A target Debye temperature among crystals that contain phosphorus

The search covers 14 crystals that contain phosphorus and seeks a Debye temperature of 456.40 K, within 10.00 K. Each step is one PBEsol calculation in the unnamed code.

The table lists the known mean atomic mass of each candidate.

| candidate | mean atomic mass (u) |
|---|---|
| In7As6P (R3m) | 92 |
| IrGeP (Pmn2_1) | 99 |
| AlGa3Sb3P (Pmm2) | 79 |
| Ga2In4As3P3 (P3m1) | 76 |
| Al3In5As4P4 (Cm) | 67 |
| Ga2CuPSe2 (I-4m2) | 65 |
| Al2Ga2Sb2PN (P2) | 60 |
| Mo3As2P (P-62c) | 78 |
| B3P2N (Cmc2_1) | 18 |
| Al4GaP5 (R3m) | 33 |
| Al3Ga2InP6 (Pm) | 43 |
| Sr2ZnBiP (P2_1/m) | 96 |
| Al3AsPN (P3m1) | 33 |
| Al5Ga3As4P4 (Cm) | 48 |

In earlier results for crystals that contain phosphorus, mean atomic masses and Debye temperatures mostly move in opposite directions. A higher mean atomic mass thus suggests a lower Debye temperature.

For AlGa3Sb3P, the first candidate, the Debye temperature is 288.80 K.

Too low, so next a crystal with a lower mean atomic mass: Al2Ga2Sb2PN, at 60 u. It gives 264.43 K.

Al2Ga2Sb2PN moved the result away from the target, against the rule of thumb. So mean atomic mass is not all that counts. The search continues. To raise the result, the next crystal has a lower mean atomic mass: Al3Ga2InP6, 43 u, giving 433.65 K.

To raise the result, the next crystal has a lower mean atomic mass: Al3AsPN, 33 u, giving 450.04 K.

This matches the target of 456.40 K, so this crystal is the one sought. The search ends after four runs.